Setting the lattice parameter c of Al2O3 (R-3c) by adjusting the pressure

The aim of this search is to find the pressure at which the lattice parameter c of Al2O3 (R-3c) reaches 12.9141 Å, within 0.0050 Å. The question is answered with rigid-ion Morse calculations in LAMMPS. Runs can be carried out only at 0, 1.5, 3, 4.5 and 6 GPa, so the answer has to be found among these settings.

The search begins at 0 GPa, where the result is 13.0120 Å.

Pressure usually shortens the lattice parameters, as is known from physics. With the current value too high, this fixes the side on which the next setting lies, and 3 GPa was therefore run. Its result was 12.9630 Å.

A linear estimate from the last two points puts the target at roughly 6.0 GPa. The next run is therefore made at 6 GPa, the nearest available setting, and gives 12.9163 Å.

This result lies close enough to the target, so no further runs are needed.